Picking one of the crystals of space group P-6m2 by its formation energy

The task is to find a crystal with a formation energy of 0.19 eV/atom among 11 crystals of space group P-6m2. A result within 0.04 eV/atom counts. We run PBE+D3(BJ) in ABINIT, one candidate at a time. From earlier calculations, we have the following values of mean nearest-neighbour distance.

| candidate | mean nearest-neighbour distance (Å) |
|---|---|
| Ga2PN | 2.1146 |
| Ga2SeS | 2.4072 |
| Al2PN | 2.1098 |
| GaInSe2 | 2.5589 |
| Al4PN3 | 1.9520 |
| GaInS2 | 2.4443 |
| GaInO2 | 2.0480 |
| B4SbN3 | 1.7263 |
| Ga4PN3 | 1.9807 |
| AlBPN | 1.8231 |
| B4AsN3 | 1.6173 |

Among crystals of space group P-6m2, a larger mean nearest-neighbour distance mostly goes with a lower formation energy. This guides our choice.

The first candidate is Al4PN3. Its formation energy comes out at −0.09 eV/atom.

With the result below the target, the search moved to AlBPN, whose mean nearest-neighbour distance is smaller at 1.8231 Å, and obtained −0.46 eV/atom.

Against expectation, AlBPN moved us away from the target. The mean nearest-neighbour distance does not settle everything. We continue the search. Since the value is too low, a crystal with a smaller mean nearest-neighbour distance is chosen next. This is B4AsN3, with 1.6173 Å, and it gives 0.21 eV/atom.

This is close enough. B4AsN3, with 0.21 eV/atom, meets the target. We needed three runs.